Among 10 crystals that contain sulfur, one with a volume per atom of 24.11 Å³, within 0.20 Å³, is sought. Each candidate gets its own Stillinger-Weber calculation in LAMMPS. The mean atomic mass is already known for every candidate and is listed below.

| candidate | structure | mean atomic mass (u) |
|---|---|---|
| Zn4CdTeS4 | Cm | 62.98 |
| Zn2Cd2SeS3 | Pm | 66.34 |
| Cd2SeS | P6_3mc | 83.96 |
| Hg5TeSe2S2 | R3m | 135.26 |
| Zn3CdSeS3 | R3m | 60.46 |
| Zn5Cd3Se3S5 | Cm | 66.33 |
| Zn2Cd3Se2S3 | R3m | 72.21 |
| ZnCd3Se2S2 | Cm | 78.08 |
| CdHg2Te2S | Imm2 | 133.47 |
| ZnCd2Se2S | Cm | 80.03 |

Guide for the choice: in earlier results for crystals that contain sulfur, mean atomic mass and volume per atom mostly rise together, a higher mean atomic mass with a larger volume per atom.

The search begins with Zn4CdTeS4, whose volume per atom is 22.63 Å³.

To raise the result, the next crystal has a higher mean atomic mass: ZnCd3Se2S2, at 78.08 u. Its calculation gives 24.91 Å³.

Following a straight line through the last two results, a mean atomic mass of about 72.78 u should fit. Zn2Cd3Se2S3, with 72.21 u, is the nearest remaining and gives 24.02 Å³.

The search ends here, with this crystal as the answer.